The volume per atom of Hf5CN4 (R-3m) as a function of biaxial strain in the (0001) plane

For Hf5CN4 (R-3m), we need the biaxial strain in the (0001) plane at which its volume per atom comes to 11.546 Å³ within 0.020 Å³. We find it with PET-OMAD-S runs in UPET 0.3.1. Any run has to use one of -3.6, -2.4, -1.2 and 0 %.

We start at -3.6 % and obtain 11.088 Å³.
Next comes -2.4 %, chosen because stretching a crystal usually gives it more volume and the value so far is too low. This run gives 11.231 Å³.
From a straight line through the two latest results, the target should lie near +0.2 %. The closest setting, 0 %, gives 11.546 Å³.
The target of 11.546 Å³ is thus met within the tolerance after three runs.